## Finding the thickness of a film with (101) faces that gives NaGaTe2 (I4/mcm) a chosen minimum direct gap

The question is what thickness of a film with (101) faces brings the minimum direct gap of NaGaTe2 (I4/mcm) to 1.199 eV, give or take 0.020 eV. It is settled by r2SCAN calculations in VASP. Crystal structures were relaxed with PBEsol before these calculations. No setting other than 7.8, 10.4, 13 and 15.5 Å can be run.

First run at 10.4 Å: the result is 1.344 eV.

Too high. The direction is not yet known, so a second run is made at 15.5 Å. It gives 1.072 eV.

The target lies between the results at 10.4 Å and 15.5 Å, so the next run is at 13 Å. It gives 1.185 eV.

That is within the tolerance, so the search ends here.